### Tuning of the ionisation energy of InS (R-3m) by number of layers

At which number of layers does the ionisation energy of InS (R-3m) come to 6.618 eV, within 0.020 eV? This is answered by HSE06+D3 calculations carried out in VASP. Only 1, 2, 3 and 4 layers are supported as settings for new runs.

The first run, at 4 layers, gives 6.406 eV. The opening run at the outermost setting gave too low a value. The search was accordingly continued on the only side left, with 3 layers, for which 6.473 eV was obtained. The direction was right, but the change was too small. At 1 layer, further on, 6.859 eV is obtained. Since the target falls between the values at 1 layer and 3 layers, a run at 2 layers follows, yielding 6.617 eV. This result lies within the tolerance of the target value, so no further runs were made.